### Sn (I4_1/amd): density of states near the Fermi level controlled by share of Sn replaced by Pb

For Sn (I4_1/amd), the share of Sn replaced by Pb is sought at which the density of states near the Fermi level equals 0.548 states/eV per atom within 0.002 states/eV per atom. All runs use PBEsol+SOC in VASP 6.6.1. Calculations are available only at the following settings: 0, 25, 50, 75 and 100 %.

A first calculation at 100 % returns 0.589 states/eV per atom. Too high a value at the very first setting, which lies at one end of the range, leaves settings on one side only. Of these, 75 % is tried next and gives 0.554 states/eV per atom. The direction was right but the step too small. At 25 %, further on, the result is 0.506 states/eV per atom. Since the results at 25 % and 75 % lie on either side of the target, 50 % is tried next, giving 0.549 states/eV per atom. With that, the result lies within the tolerance, and the search stops after four runs.